**Searching point defects in crystals that contain sulfur for a target change in volume per atom**

Which of 13 point defects in crystals that contain sulfur has a change in volume per atom of -1.299 %, within 0.100 %? To find out, we calculate the change in volume per atom with r2SCAN+D3(BJ) in the unnamed plane-wave code for one candidate after another. Earlier calculations give the distance to the site's neighbours for every candidate, as shown in the following table.

| candidate | crystal structure | defect | mean distance to neighbours (Å) |
|---|---|---|---|
| CdHgTeS | P-4m2 | As-doped, cell of 32 atoms | 2.570 |
| Ta2WMoS8 | Cm | P-doped, cell of 24 atoms | 2.432 |
| TiS2 | CdI2 type | Hf-doped, cell of 27 atoms | 2.504 |
| WSeS | P-6m2 | Br-doped, cell of 48 atoms | 2.633 |
| Bi2Sb2Te5S | Cm | Pb-doped, cell of 30 atoms | 3.187 |
| SnS2 | R-3m | Sc-doped, cell of 36 atoms | 2.570 |
| PtS2 | CdI2 type | 16.7% V | 2.402 |
| W2SeS3 | P-3m1 | 16.7% As | 2.601 |
| Al8Se5S3 | P3m1 | Zn-doped, cell of 48 atoms | 2.440 |
| NbMoS4 | Cm | 25% Ta | 2.442 |
| NbS2 | P6_3/mmc | 25% P | 2.352 |
| SiS2 | P2_1/c | 12.5% In | 2.468 |
| Sb2AsS2 | C2/m | I-doped, cell of 30 atoms | 2.923 |

We rely on a trend seen in earlier results for point defects in crystals that contain sulfur. Those with a larger distance to the site's neighbours mostly have a larger change in volume per atom. The search begins with Hf-doped TiS2, and the result is 2.046 %. The result lies above the target, so the search moves to a smaller distance to the site's neighbours. NbS2 with 25% P, at 2.352 Å, gives -1.352 %. This crystal meets the target of -1.299 %, and the search stops after two runs.